We searched 9 crystals of space group R3m for one with an effective hole mass of 0.088 mₑ, within 0.020 mₑ, calculating the effective hole mass of each candidate in turn with optB88-vdW in SIESTA. Structural relaxation had been carried out earlier with PBEsol, and the relaxed structures were used as given.

We started from the band gap of the candidates, which earlier calculations had already provided, as given below.

| candidate | band gap (eV) |
|---|---|
| LiInH2F2 | 2.2 |
| Cd5Te4Se | 0.4 |
| Al4As3P | 1.5 |
| Ga4As3P | 0.7 |
| ZrSiC2 | 1.0 |
| YScGaInN4 | 1.0 |
| AlGa4As4P | 0.9 |
| SiC | 1.9 |
| ZnSiN2 | 0.9 |

For crystals of space group R3m, earlier results had shown that the band gap and the effective hole mass mostly rose together, with a larger band gap giving a larger effective hole mass. We relied on this when choosing.

1. The search began with Al4As3P. Its effective hole mass was calculated as 0.274 mₑ.
2. Because the last result was too high, ZrSiC2, with a smaller band gap of 1.0 eV, was calculated next and gave 0.751 mₑ.
3. With ZrSiC2, the result moved away from the target although the rule of thumb suggested otherwise, so the band gap was not the only factor at work. The search continued. With the result too high, we chose Ga4As3P, whose band gap of 0.7 eV was smaller. Its calculation gave 0.099 mₑ.

With this result close enough to 0.088 mₑ, the search among the crystals was complete.